## Reaching a target density in NiPtGe2 (P2_1/m) through the biaxial strain in the (001) plane

The task is to find the biaxial strain in the (001) plane that gives NiPtGe2 (P2_1/m) a density of 10.70 g/cm³ within 0.01 g/cm³. Each run is a MACE-MPA-0 calculation in MACE 0.3.16. The set of possible settings is fixed: -1.5, -0.75, 0, +0.75 and +1.5 %.

A first calculation at 0 % returns 10.75 g/cm³. So far the value is too high. The next setting follows from the fact that stretching a crystal usually lowers its density, which points to +0.75 %. Its result is 10.70 g/cm³. The value is acceptably close to 10.70 g/cm³, so no further runs are needed.